### Finding a crystal with a wanted in-plane Young's modulus among single layers

We search 8 single layers for an in-plane Young's modulus of 124.3 N/m, within 3.0 N/m. Candidates are calculated one by one with PBE in GPAW.

The table below shows the mean nearest-neighbour distance of each candidate, as found in earlier calculations.

| candidate | mean nearest-neighbour distance (Å) |
|---|---|
| GeTe | 2.7321 |
| Si3GeC4 | 1.8013 |
| MoSe2 | 2.5410 |
| SnTe | 2.9147 |
| CrSe2 | 2.4895 |
| Si5C3 | 1.8650 |
| WSe2 | 2.5476 |
| InSe | 2.6751 |

In single layers, a larger mean nearest-neighbour distance tends to come with a lower in-plane Young's modulus. Earlier results show this, and it steers the next pick.

1. InSe is tried first. Its in-plane Young's modulus is 47.1 N/m.
2. Since the value is too low, the next candidate has a smaller mean nearest-neighbour distance. That is Si5C3, with 1.8650 Å. Its result is 123.2 N/m.

That matches the target of 124.3 N/m. The search ends here.